Setting the mean nearest-neighbour distance of La4AlCuO8 (C2/m) by varying the biaxial strain in the (010) plane

Calculations with MACE-MPA-0 in MACE are used to find a biaxial strain in the (010) plane for La4AlCuO8 (C2/m). At that setting, the mean nearest-neighbour distance should equal 2.0926 Å within 0.0020 Å. Only the settings -2.4, -1.2, 0, +1.2 and +2.4 % can be computed. Values between them are not available.

The first run, at 0 %, gives 2.0996 Å. The current value is too high. We recall that stretching a crystal usually moves its atoms apart. This points to −2.4 % as the next setting, and the calculation gives 2.0846 Å. On a linear estimate, the target lies at about −1.1 %. The nearest setting we can use is −1.2 %. There the value is 2.0916 Å. That value falls within the tolerance, and the search stops here.